The question was which of 10 crystals that contain silicon had a minimum direct gap of 5.4 eV, within 0.2 eV. We calculated the minimum direct gap one candidate at a time, with r2SCAN in GPAW. Before any of this, the crystal structures had been relaxed with PBE.

We already had the mean atomic mass for each candidate, as the table below shows.

| candidate | structure | mean atomic mass (u) |
|---|---|---|
| TiSiC2 | P3m1 | 25 |
| Si11Pb | Cm | 43 |
| Si2N2O | Cmc2_1 | 20 |
| MoSi2 | P6_222 | 51 |
| SiGeO4 | I4_1md | 27 |
| SiGeSnS6 | Cc | 46 |
| Zr3Si5C8 | P3m1 | 32 |
| Si4Ge | Cm | 37 |
| ZrSiO4 | P6_3mc | 31 |
| SrY2Si2 | P4mm | 64 |

We relied on a trend from earlier results for crystals that contain silicon: a higher mean atomic mass mostly came with a smaller minimum direct gap. We started with SiGeSnS6, which gave 2.2 eV. With the result below the target, we chose TiSiC2, which had a lower mean atomic mass at 25 u, and got 1.7 eV. For TiSiC2 the value went the wrong way, which showed that mean atomic mass did not tell the whole story. The search continued. To bring the value up, the next pick had a lower mean atomic mass. It was Si2N2O, whose mean atomic mass was 20 u, and the result was 5.5 eV. This was the crystal we wanted, so we stopped there.